We calculate the mean nearest-neighbour distance of 15 crystals of two elements with HISS in the unnamed plane-wave code, one candidate at a time, until one comes within 0.040 Å of 2.663 Å. For every candidate the mean atomic mass is known in advance, as shown here.

```
candidate  structure  mean atomic mass (u)
HfO2        P4_2/nmc                 70.16
AlN         wurtzite                 20.49
PbTe       rock salt                167.40
InAg5          P-62m                109.03
MgO        rock salt                 20.15
GaP        rock salt                 50.35
TaAs       rock salt                127.94
InPd5          P-62m                107.82
GaSb       rock salt                 95.74
InCu5          P-62m                 72.09
PbSe       rock salt                143.09
VW3            Fm-3m                150.62
ZnS         wurtzite                 48.72
Mg2Ge3          C2/m                 53.30
GaN        rock salt                 41.87
```

In earlier results for crystals of two elements, the mean nearest-neighbour distance was mostly larger where the mean atomic mass was higher. We use that to pick the next candidate. For GaSb, the first candidate, we get 2.855 Å. That is too high, so we move to a crystal with a lower mean atomic mass: InCu5, at 72.09 u. It gives 2.623 Å. That matches 2.663 Å within the tolerance, so this crystal is the one, found after two runs.